# Selecting from crystals with the Heusler structure that contain antimony by density

Using PBE in the unnamed plane-wave code, the density is calculated for candidates from 8 crystals with the Heusler structure that contain antimony in turn until one lies within 0.20 g/cm³ of 12.08 g/cm³.

The mean atomic mass is already known for every candidate and is listed below.

| candidate | mean atomic mass (u) |
|---|---|
| VNi2Sb | 72.52 |
| Li2GaSb | 51.34 |
| Ni2WSb | 105.75 |
| MnPd2Sb | 97.38 |
| MnCo2Sb | 73.64 |
| Ni2CuSb | 75.67 |
| MnNi2Sb | 73.52 |
| Li2BSb | 36.61 |

The choice is guided by earlier results for crystals with the Heusler structure that contain antimony: a higher density is mostly found where the mean atomic mass is higher.

Starting with Li2BSb, the result is 4.00 g/cm³.

Below target. Next is Ni2WSb, chosen for its higher mean atomic mass (105.75 u), with the result 12.08 g/cm³.

The value falls inside the tolerance. This is the crystal the search was for.